The question here is which of the 10 crystals that contain scandium comes to a band gap of 1.10 eV, to within 0.10 eV. Calculations are done one candidate at a time, with PW91 in SIESTA 5.4.2. The table below lists the formation energy of each candidate, taken from earlier calculations.

| candidate | structure | formation energy (eV/atom) |
|---|---|---|
| KScHfSnO6 | Pm | −2.700 |
| KScHf2O6 | Pmm2 | −3.305 |
| ScInO3 | R3c | −2.606 |
| ScGaN2 | P3m1 | −1.244 |
| ScIn3O6 | Cm | −2.029 |
| ScAlGa2O6 | R3 | −2.601 |
| Sc2InN3 | P-3m1 | −1.397 |
| Sc2Si2O7 | C2/m | −3.343 |
| Sc4AlInOs2 | Pmmm | −0.534 |
| ScInN2 | P4/mmm | −0.965 |

Earlier results for crystals that contain scandium show that those with a higher formation energy mostly have a smaller band gap, and this guided the choice of candidates.

ScAlGa2O6 is calculated first and gives 3.33 eV. Too high. Moving to a higher formation energy, the search takes ScInN2, at −0.965 eV/atom, which returns 0.31 eV. On a linear estimate the target corresponds to a formation energy of about −1.393 eV/atom. Among those left, Sc2InN3 lies closest with −1.397 eV/atom. Its result is 1.04 eV. That matches 1.10 eV closely enough, so the search stops after three runs.